### Among crystals that contain oxygen, one crystal with the wanted density

Which of 10 crystals that contain oxygen has a density of 7.1 g/cm³, within 0.2 g/cm³? The density is calculated with SevenNet-0 in SevenNet, one candidate at a time.

The candidates are listed below together with their mean atomic mass, which is known beforehand.

| candidate | structure | mean atomic mass (u) |
|---|---|---|
| MnFeBi2O6 | P4/mmm | 62 |
| NaTeH6O6F | R3 | 18 |
| TiNb3O8 | Cmmm | 38 |
| Mg2HfSiO6 | R3 | 35 |
| AlGaWO6 | P-42_1m | 42 |
| ZnCdO2 | Pmc2_1 | 52 |
| NiAs2O6 | P-31m | 34 |
| BaSrHfSnO6 | P4/nmm | 62 |
| Sr3As2O8 | R-3m | 42 |
| K2SeO | P-6m2 | 43 |

Among crystals that contain oxygen, previous calculations indicate that a higher mean atomic mass usually goes with a higher density. This trend informs which candidate to examine next. Calculated first, NiAs2O6 has a density of 5.5 g/cm³. Too low, then. Moving to a higher mean atomic mass leads to K2SeO (43 u), for which the calculation returns 2.6 g/cm³. The result for K2SeO moved away from the target, against the rule of thumb, so the mean atomic mass is evidently not all that counts. The search continues. With the value below the target, BaSrHfSnO6 is chosen for its higher mean atomic mass of 62 u. Its result is 7.1 g/cm³. With this value close to 7.1 g/cm³, the search has found its crystal after three runs.